Tuning the longitudinal speed of sound of Mg (hcp) by pressure

This exercise finds the pressure giving Mg (hcp) a longitudinal speed of sound of 6.115 km/s, within 0.020 km/s. All runs are PBEsol calculations in VASP. The calculations can be set up for the following settings and no others: 0, 0.5, 1 and 2 GPa.

At 0 GPa, the first calculation yields 6.018 km/s. The first result, taken at an end of the range, was too low. This leaves only one direction open. Running with 1 GPa gives 6.211 km/s.

The last two runs define a line that meets the target near 0.50 GPa. Running at 0.5 GPa, the nearest setting, gives 6.120 km/s. The value is close enough to the target, so the search ends after three runs.

The following table summarizes every run in the order in which it was performed.

```
pressure (GPa)	longitudinal speed of sound (km/s)
0	6.018
1	6.211
0.5	6.120
```